We searched 8 sheets that contain chlorine for a crystal whose ionisation energy equals 5.58 eV to within 0.05 eV, calculating one candidate at a time with r2SCAN+rVV10 in VASP 6.6.1. These calculations were performed on structures previously relaxed with rev-vdW-DF2.

The band gap of each candidate, known from earlier calculations, is listed below.

| candidate | form | band gap (eV) |
|---|---|---|
| Ag2ReCl6 | 2 layers | 1.49 |
| CrClO | 2 layers | 1.46 |
| GeSnPCl | 2 layers | 1.16 |
| TiCl3 | 2 layers | 0.33 |
| Ni2BrCl3 | 2 layers | 1.86 |
| VClO | single layer | 0.17 |
| MnCdCl4 | 2 layers | 3.11 |
| CrCl3 | 2 layers | 2.44 |

Among sheets that contain chlorine, earlier results showed that the ionisation energy was mostly higher where the band gap was larger, and candidates were chosen accordingly.

For Ag2ReCl6, the first crystal calculated, the result was 6.72 eV.

The next candidate, VClO, was chosen for its smaller band gap of 0.17 eV, because the previous value was too high. It gave 5.61 eV.

This value agreed with the target of 5.58 eV within the tolerance, and the crystal was taken as the one sought.